Finding the biaxial strain in the (10-10) plane at which MoP (WC type) reaches a target mean nearest-neighbour distance

Question: at which biaxial strain in the (10-10) plane does the mean nearest-neighbour distance of MoP (WC type) reach 2.4466 Å, within 0.0020 Å? Calculations with PBE in the unnamed plane-wave code answer it. Runs are possible only at -3, -2, -1 and 0 %.

We start at 0 % and get 2.4603 Å.

The value so far is too high. Since stretching a crystal usually moves its atoms apart, the next run uses -1 %. It gives 2.4460 Å. This meets the target of 2.4466 Å within the tolerance, and the search stops.